# Finding the strain along [010] under uniaxial stress that gives Hf3PbSe8 (Cmmm) the wanted density

For Hf3PbSe8 (Cmmm), we search for the strain along [010] under uniaxial stress that gives a density of 6.759 g/cm³ within 0.006 g/cm³, calculating each setting with SevenNet-l3i5 in SevenNet. Keep in mind that calculations are available only at -1.5, -0.75, 0, +0.75 and +1.5 %, so the answer has to be one of these settings.

The first run, at 0 %, gives 6.743 g/cm³. So far the result is too low. Recall that stretching a crystal usually lowers its density. Following that, we try -1.5 % next and obtain 6.801 g/cm³. Fitting a straight line to the last two results suggests -0.41 %. Rounding to the nearest available setting, we run -0.75 % and get 6.773 g/cm³. There is no setting that works. The target of 6.759 g/cm³ falls between the results of the neighbouring settings -0.75 % and 0 %, and neither result is close enough. We take -0.75 %, the closer of the two, which gives 6.773 g/cm³. Connecting the two results with a straight line, the target is reached at about -0.40 %.

The table below lists all runs described above, in the order in which they were made.

| strain (%) | density (g/cm³) |
|---|---|
| 0 | 6.743 |
| -1.5 | 6.801 |
| -0.75 | 6.773 |